Among 9 crystals of space group Pmmm, one with a Fermi velocity of 3.26 ×10⁵ m/s is sought. The tolerance is 0.07 ×10⁵ m/s. Calculations run one by one with VASP and PBE. Earlier calculations provide the volume per atom for all candidates. The table gives them.

```
candidate  volume per atom (Å³)
MnCoNi2                    11.2
TiCoCuPt                   13.2
AgIrRu2                    14.9
MnCoPdPt                   13.9
GdZn3                      20.1
Al3In                      19.6
Co2NiIr                    11.9
Fe2PdRu                    13.2
MnCoNiRu                   11.7
```

This search draws on earlier results for crystals of space group Pmmm. In those, the Fermi velocity was mostly higher when the volume per atom was larger. The next candidate is chosen accordingly.

The first candidate is MnCoNiRu. Its Fermi velocity comes out as 2.61 ×10⁵ m/s. The result falls short. Next comes Co2NiIr, with a larger volume per atom of 11.9 Å³. The calculation gives 2.37 ×10⁵ m/s. The calculation for Co2NiIr did not bring the target closer. Clearly the volume per atom does not decide alone. The search continues. A result that is too low calls for a larger volume per atom. The candidate TiCoCuPt has 13.2 Å³. It yields 3.32 ×10⁵ m/s. With this result the search is complete after three runs. This crystal is the answer.